## Finding the pressure that gives CoNi2RuSi8 (R-3m) a chosen lattice parameter c

The task is to find the pressure at which the lattice parameter c of CoNi2RuSi8 (R-3m) reaches 37.73 Å, within 0.03 Å. Calculations with HSE06 in the unnamed code answer it. The search is limited to 0, 3, 6, 9 and 12 GPa. Runs cannot be made at any other setting.

The search starts at 12 GPa. The result is 37.27 Å. So far the result is too low. Since pressure usually shortens the lattice parameters, the search moves to 6 GPa. That run gives 37.57 Å. A straight line through the last two runs reaches the target at about 2.8 GPa. The nearest available setting is 3 GPa. It gives 37.73 Å. This lies within the tolerance. The search took three runs.